## The maximum zone-centre phonon frequency without LO shift of SiC (wurtzite) as a function of biaxial strain in the (10-10) plane, with a search for a target value

I look for the biaxial strain in the (10-10) plane at which the maximum zone-centre phonon frequency without LO shift of SiC (wurtzite) comes to 1104.6 cm⁻¹, within 0.8 cm⁻¹, using EDIP in LAMMPS. Only the settings -2.25, -1.5, -0.75 and 0 % can be calculated here.

My first run is at 0 % and yields 1093.4 cm⁻¹. The first run uses the setting at one end of the range and gives a value that is too low. Only settings on one side remain, so -1.5 % comes next. It gives 1105.1 cm⁻¹. It meets the target of 1104.6 cm⁻¹ within the tolerance, so I made no further runs. By interpolation between the runs, the value would be exactly 1104.6 cm⁻¹ at about -1.436 %.